To find the share of Co replaced by Ni at which Hf3Co2Si3 (Cmcm) has a mean nearest-neighbour distance of 2.4288 Å, within 0.0005 Å, a series of PBEsol calculations was run in the unnamed plane-wave code. Only the settings 0, 25, 50, 75 and 100 % were available for the runs.

Starting from 25 %, the first result is 2.4242 Å. This is too low, and a single run does not show which direction to go, so a second run is made at 75 %. It gives 2.4291 Å.

This meets the target of 2.4288 Å within the tolerance, so the search stops after two runs. Between the runs, the value would equal 2.4288 Å exactly at roughly 71.9 %, by interpolation.